Task: pick out, from 15 crystals that contain platinum, one with an elastic constant C13 of 159.56 GPa (within 6.00 GPa). The elastic constant C13 comes from PBEsol runs in VASP, one crystal per run. The table shows the formation energy for every candidate, taken from earlier calculations.

```
candidate	structure	formation energy (eV/atom)
Pt3N	P6_322	0.649
InAgPt2	P4/mmm	-0.315
Al3Pt	P-6m2	-0.391
Ti2PtW	P4/mmm	-0.545
CuPtIrRu	P4mm	-0.038
CdPt	P4/mmm	-0.310
Ti2Pt2SiGe	R3m	-0.943
NiPtGe	P4/nmm	-0.420
PtRhIr2	I4/mmm	0.039
TiPtRuSi2	I-4m2	-0.670
PdPtTe2	P-3m1	-0.310
Hf2NiPtSn2	R3m	-0.838
Zr3Al3Cu2Pt	P-62m	-0.664
Mn2NiPt	P4/mmm	-0.094
MgNbPt2	P4/mmm	-0.764
```

Earlier results for crystals that contain platinum show a pattern. Those with a higher formation energy mostly have a higher elastic constant C13. This guides our choice. First up is Hf2NiPtSn2, with a result of 94.19 GPa. That is too low. So we pick a crystal with a higher formation energy: CdPt, whose formation energy is −0.310 eV/atom. It gives 149.48 GPa. Too low. The next candidate should have a higher formation energy. We take Mn2NiPt (−0.094 eV/atom), which gives 158.26 GPa. So this crystal is the one sought. We stop here.